Sought is the crystal among 13 films that contain platinum with a maximum atomic spin moment of 2.78 μB, within 0.20 μB. The maximum atomic spin moment is calculated one candidate at a time with PBEsol in FLEUR.

For each candidate, the density of states near the Fermi level from previous calculations is shown in the table below.

| candidate | crystal structure | film | DOS within 0.2 eV of the Fermi level (states/eV per atom) |
|---|---|---|---|
| Ni2CuPt(001) | – | 8 Å, Pt at the surface | 1.416 |
| Fe2NiPt(110) | Pmmm | 8.5 Å | 0.868 |
| CoPt3(111) | – | 11 Å, Co at the surface | 1.462 |
| GdScPt6(111) | – | 9 Å, Sc at the surface | 0.966 |
| CoPt(001) | – | 9 Å, Pt at the surface | 1.222 |
| MnFePt2(110) | – | 8 Å, Mn at the surface | 0.858 |
| Fe2Co3Pt15(111) | – | 11 Å, Fe at the surface | 1.383 |
| GdPt3(111) | – | 9 Å, Gd at the surface | 0.921 |
| FeCoPt2(110) | – | 8 Å, Co at the surface | 1.097 |
| CoNiPt(0001) | – | 12 Å, Pt at the surface | 1.132 |
| Co3Ni2Pt(001) | – | 10 Å, Co at the surface | 1.284 |
| Co2PdPt(001) | – | 9 Å, Pd at the surface | 1.283 |
| Co3Pt(111) | Cu3Au type | 4.2 Å | 1.037 |

The choice is guided by a trend seen in earlier results for films that contain platinum: as the density of states near the Fermi level rises, the maximum atomic spin moment mostly falls.

The search starts with Co2PdPt(001), for which 1.98 μB is obtained.

This is too low, so a crystal with a lower density of states near the Fermi level is taken next: CoPt(001), with 1.222 states/eV per atom. It gives 1.98 μB.

The result is too low. CoNiPt(0001), whose density of states near the Fermi level is lower at 1.132 states/eV per atom, follows and gives 1.82 μB.

Contrary to the rule of thumb, CoNiPt(0001) lies further from the target, which shows that the density of states near the Fermi level alone does not decide. The search goes on. Since the value is too low, GdScPt6(111) is calculated next for its lower density of states near the Fermi level of 0.966 states/eV per atom. The result is 6.92 μB.

A straight line through the last two results puts the target at a density of states near the Fermi level of about 1.101 states/eV per atom. FeCoPt2(110) comes nearest among those left (1.097 states/eV per atom) and gives 2.96 μB.

The crystal sought is thus identified after five runs.